Target: a lattice parameter c of 20.40 Å for Ga2In4As5P (P3m1), within 0.02 Å. The pressure is varied in MACE-MPA-0 runs with MACE. Calculations can be done at 0, 1.5, 3 and 4.5 GPa and at no other settings.

A first run at 1.5 GPa yields 20.70 Å. The current result is too high. This points to 4.5 GPa, because pressure usually shortens the lattice parameters, and the run at 4.5 GPa gives 20.41 Å. This meets the target of 20.40 Å within tolerance, and no further runs are needed.